Which thickness of a film with (11-20) faces brings the surface energy of ZnSiN2 (P3m1) to 1.030 J/m², within 0.003 J/m²? The answer is sought with PET-OMat-S in UPET. Calculations are available only at the following settings: 4.6, 6.1, 7.6 and 9.1 Å.

The search begins at 9.1 Å, with a result of 0.963 J/m². The opening run took the outermost setting and fell short of the target. This leaves a single direction open. Moving to 7.6 Å gives 1.029 J/m². This lies within the tolerance of the target, so the search ends after two runs.